# Search over biaxial strain in the (001) plane for a set minimum direct gap of SiO2 (rutile)

Goal for SiO2 (rutile): find the biaxial strain in the (001) plane that gives a minimum direct gap of 5.22 eV, to within 0.03 eV. Runs are done in FLEUR MaX-R8.1 at the PBEsol level. Calculations are limited to -2, -1, 0, +1 and +2 %.

First run at 0 %: 5.37 eV.

The value is above the target. To learn the direction, +1 % is tried next and gives 5.21 eV.

This meets the target of 5.22 eV. Search ends.